**Films that contain selenium screened by ionisation energy**

The aim is to find, among 11 films that contain selenium, one with an ionisation energy of 5.77 eV, within 0.06 eV. Candidates are calculated one after another with PBE in GPAW. Known values of the band gap, from earlier calculations, are listed for each candidate below.

| candidate | crystal structure | film | band gap (eV) |
|---|---|---|---|
| GaCuSe2(110) | I-42d | 10.0 Å | 0.907 |
| CaSe(110) | rock salt | 6.3 Å | 1.184 |
| BeSe(11-20) | wurtzite | 11.0 Å | 3.126 |
| ZnCd2Se2S(010) | Cm | 6.3 Å | 1.658 |
| CdHgTeSe(11-20) | R3m | 6.8 Å | 1.073 |
| Cd6Te5Se(10-10) | P31m | 20.8 Å | 0.971 |
| Ge2Sn2Te3Se(010) | Cm | 8.6 Å | 0.629 |
| PtSnSe4(110) | Imma | 10.9 Å | 0.395 |
| SnPbSe2(100) | P4/nmm | 6.5 Å | 0.529 |
| ZnAg2SiSe4(100) | I-4 | 12.0 Å | 1.200 |
| Mg3Cd3Te2SeS3(10-10) | P31m | 6.5 Å | 2.116 |

Earlier results for films that contain selenium show that those with a larger band gap mostly have a higher ionisation energy. This guides the choice of the next candidate.

The first candidate is PtSnSe4(110). Its ionisation energy comes out as 5.52 eV. Since the value is too low, Ge2Sn2Te3Se(010) is chosen next for its larger band gap, 0.629 eV. It gives 4.62 eV. This is against the rule of thumb: Ge2Sn2Te3Se(010) lies further from the target. Other factors besides the band gap matter. The search continues. Since the value is too low, Mg3Cd3Te2SeS3(10-10) is chosen next for its larger band gap, 2.116 eV. It gives 5.93 eV. A straight line through the last two results puts the target at a band gap of about 1.934 eV. Of the remaining candidates, ZnCd2Se2S(010) comes nearest, with 1.658 eV, and gives 5.76 eV. That matches the target of 5.77 eV, so this is the crystal sought. The search stops here.